This page tracks a search among 10 films with (100) faces. The goal is an ionisation energy of 6.4 eV, give or take 0.1 eV. Candidates are calculated one by one with PBEsol in VASP 6.6.1.

For each candidate, the band gap is known from earlier calculations. The table lists these values.

```
candidate       crystal structure                    film  band gap (eV)
AlB2N3(100)                 I-4m2                   8.1 Å          1.441
Zn2CdSeS2(100)               Imm2                   7.9 Å          1.865
Ga2InSb3(100)                Imm2                   8.8 Å          0.571
ZnO(100)                 P4_2/mnm                   5.5 Å          1.373
CuAgS(100)                   Cmcm                   5.8 Å          1.639
CaTiO3(100)                  Pnma                   8.2 Å          2.276
AlGaInN3(100)                P2_1                   4.9 Å          0.813
Pb3TeSeS(100)                I4mm                   4.4 Å          1.317
Al3Ga2Sb5(100)               Imm2                   8.7 Å          0.603
SiGeN2O(100)                    –  10 Å, N at the surface          2.870
```

The choice is guided by earlier results for films with (100) faces. They show that a larger band gap mostly comes with a higher ionisation energy.

The search begins with Zn2CdSeS2(100), which gives 5.8 eV. Since the value is too low, we look for a larger band gap. CaTiO3(100) has 2.276 eV. It gives 6.3 eV. This is the crystal the search was after. It took two runs to find it.